Target: a density of states near the Fermi level of 1.30 states/eV per atom, within 0.01 states/eV per atom. Candidates: 11 films with (101) faces. Method: PBEsol in SIESTA, one crystal per run. For each candidate we already have the mean nearest-neighbour distance from previous calculations, as listed here:

| candidate | crystal structure | film | mean nearest-neighbour distance (Å) |
|---|---|---|---|
| BaMn2SbP(101) | – | 7 Å, Sb at the surface | 2.490 |
| BaMn2AsP(101) | – | 7 Å, As at the surface | 2.462 |
| LaFe2BiP(101) | – | 7 Å, Bi at the surface | 2.432 |
| CaCo2SiAs(101) | – | 7 Å, Si at the surface | 2.326 |
| CaCo2SbAs(101) | – | 7 Å, Sb at the surface | 2.434 |
| NiMo(101) | – | 11 Å, Ni at the surface | 2.561 |
| BaMn2P2(101) | – | 7 Å, P at the surface | 2.428 |
| Co2Ni3Mo5(101) | – | 11 Å, Co at the surface | 2.545 |
| FeNi(101) | P4/mmm | 12.1 Å | 2.443 |
| Cr2In(101) | I4/mmm | 8.6 Å | 2.372 |
| Ba2Mg(101) | I4/mcm | 5.6 Å | 3.459 |

In earlier results for films with (101) faces, candidates with a larger mean nearest-neighbour distance mostly showed a higher density of states near the Fermi level. That trend guides the selection here.

We start with NiMo(101). It gives 1.00 states/eV per atom.

The result falls short, so we pick Ba2Mg(101), with a larger mean nearest-neighbour distance of 3.459 Å. Its result is 1.30 states/eV per atom.

That result is within the tolerance, so this crystal is the one sought.